### Finding the pressure at which RhRu (C2) reaches a target density

We sought the pressure at which the density of RhRu (C2) reaches 12.74 g/cm³, within 0.03 g/cm³, using r2SCAN calculations in VASP 6.6.1. Runs can be carried out only at 0, 4, 8, 12 and 16 GPa, with no intermediate settings.

The first run, at 16 GPa, gives 13.00 g/cm³. It is known that pressure raises the density. As the value reached so far is too high, the search moves to the side this points to, where 12 GPa gives 12.86 g/cm³. A straight line through the last two runs reaches the target at about 8.6 GPa. The nearest available setting is 8 GPa, which gives 12.72 g/cm³. The value is within the tolerance, which ends the search.